The question for ZnCdTe2 (P-4m2) is this: at which biaxial strain in the (001) plane does its mean nearest-neighbour distance come to 2.674 Å, within 0.001 Å? Calculations with LDA in VASP 6.6.1 will tell us. Here the choice is limited: a run can be performed at 0, +1.2, +2.4 and +3.6 %, and at no other setting.

Starting at 0 %, we obtain 2.656 Å.
We know that stretching a crystal usually moves its atoms apart. With the current value too low, this points us toward +2.4 %, and the run there gives 2.674 Å.
That falls within the tolerance, so no further runs are needed, and the search is complete after two runs.